The search concerns 13 crystals that contain zirconium, and the goal is a density of 5.141 g/cm³, within 0.200 g/cm³. With PBEsol in the unnamed code, the candidates are calculated one at a time. Each candidate's mean atomic mass is known beforehand and appears in the table below.

| candidate | structure | mean atomic mass (u) |
|---|---|---|
| Zr2HfSnSe2O6 | Fmm2 | 61 |
| Zr2HfCN2 | P-3m1 | 67 |
| ZrRuSi2Ge2 | C2 | 66 |
| Sr2ZrPbO6 | Amm2 | 57 |
| ZrHfSi3GeN8 | Pm | 38 |
| ZrTaC2 | P-4m2 | 74 |
| BaSr3Zr2Sn2O12 | I4mm | 51 |
| ZrHfN2 | P-6m2 | 74 |
| ZrTiN | P4/nmm | 51 |
| KZr2AlO6 | Amm2 | 34 |
| ZrTiAg | P4/nmm | 82 |
| ZrHf3O8 | P2/m | 63 |
| Zr4Si7Ge | Cm | 53 |

Previous results for crystals that contain zirconium indicate that a higher mean atomic mass mostly comes with a higher density. Candidates are chosen with this in mind.

A first calculation, for ZrHf3O8, yields a density of 8.329 g/cm³.

Above the target as it is, this result calls for a crystal with a lower mean atomic mass. The choice falls on KZr2AlO6, with 34 u, which gives 3.175 g/cm³.

Being too low, the value points to a higher mean atomic mass. Accordingly, ZrTiN (51 u) is calculated next, giving 6.248 g/cm³.

Since the value exceeds the target, the search moves to ZrHfSi3GeN8, whose mean atomic mass of 38 u is lower. Its result is 5.146 g/cm³.

The crystal sought is therefore this one, found within the tolerance of the target after four runs.